To find, among 11 crystals that contain beryllium, the one with a volume per atom of 7.0 Å³, within 0.6 Å³, I calculated the candidates one by one using PBE in VASP 6.6.1.

The mean atomic mass, which did not need calculating, is given for each candidate in the table below.

```
candidate                  mean atomic mass (u)
LiBe4 (Pmmm)                                8.6
Be3ReH (Pmmm)                              42.9
LuBe3 (Fm-3m)                              50.5
BeH (Pnma)                                  5.0
Be3Te4 (C2)                                76.8
MgBe2Te2O (P-3m1)                          52.3
Be2Pd (P6/mmm)                             41.5
KZnBe3 (cubic perovskite)                  26.3
Be2Cd2O (P4/mmm)                           51.8
Be3Au (I4/mmm)                             56.0
BeTe4 (R3m)                               103.9
```

Among crystals that contain beryllium, a higher mean atomic mass has mostly gone with a larger volume per atom in earlier results, which helped decide which candidate to try.

My first choice was MgBe2Te2O, and its volume per atom turned out to be 17.5 Å³. This was too high, which called for a lower mean atomic mass. I chose LiBe4 at 8.6 u, and the result was 10.4 Å³. Being too high, the result pointed to a crystal with a lower mean atomic mass. That was BeH, at 5.0 u, with a result of 6.8 Å³. That matches 7.0 Å³, so this crystal is the one the search was after.